**Adjustment of biaxial strain in the (001) plane to reach the required minimum direct gap of ZnTe (zinc blende)**

The task was to find the biaxial strain in the (001) plane at which the minimum direct gap of ZnTe (zinc blende) reached 1.207 eV, within 0.002 eV. This was determined with WC calculations in FLEUR MaX-R8.1. The crystal structures had been relaxed with PBEsol beforehand. Only the settings -1, -0.5, 0, +0.5 and +1 % were available for runs.

The search started at +1 %, which gave 1.113 eV. Since the first run was already at the limit of the range and gave too low a value, the remaining settings all lay in one direction. 0 % was selected next. Result: 1.206 eV. The result met the target of 1.207 eV within the tolerance, so no further runs were made.